The question is at which biaxial strain in the (100) plane the band gap of Mg2Zn2SeS3 (Amm2) reaches 1.841 eV, within 0.020 eV. Calculations with PW91 in GPAW 26.7.0 are used to answer it. Prior to these calculations, all structures had been relaxed using PBE. The accessible settings are limited to -2, -1, 0, +1 and +2 %, and the answer is therefore confined to these values.

The initial run at +1 % returned 1.956 eV. The value exceeds the target, and one run alone does not indicate the direction. A second run at 0 % gave 2.074 eV. The last two results, joined by a straight line, indicate roughly +2.0 %. At +2 %, the closest setting, the result was 1.828 eV. This result falls within the accepted tolerance around the target of 1.841 eV. No further setting was tested.